Among 11 crystals that contain sulfur, the search looks for one whose effective hole mass comes to 0.316 mₑ, give or take 0.030 mₑ, calculating candidates one by one with PBE+D3(BJ) in CP2K. The crystal structures used here had previously been brought to equilibrium with PBE. What earlier calculations tell us about the minimum direct gap of the candidates is summarised in this table.

| candidate | minimum direct gap (eV) |
|---|---|
| ZnS (P6_3mc) | 2.005 |
| CdS (P6_3mc) | 1.073 |
| Cd4SeS3 (R3m) | 0.627 |
| Mg6SeS5 (P3m1) | 2.656 |
| La4S5O (Cm) | 2.443 |
| Ga2Tl2SeS3 (Pm) | 1.077 |
| Zn5Te2Se2S (R3m) | 0.355 |
| AlCuS2 (I-42d) | 1.504 |
| RbBiS2 (R-3m) | 1.736 |
| Al2GaInS6 (R3) | 1.328 |
| Zn6SeS5 (P3m1) | 1.455 |

Among crystals that contain sulfur, the minimum direct gap and the effective hole mass tend to rise together in earlier results, so a larger minimum direct gap points to a larger effective hole mass. This helps decide where to look.

The calculation begins with RbBiS2 and returns 0.954 mₑ.

That is too high, so the next candidate should have a smaller minimum direct gap: Cd4SeS3, with 0.627 eV. It gives 0.306 mₑ.

This is within the tolerance of the target value, so this crystal is the answer.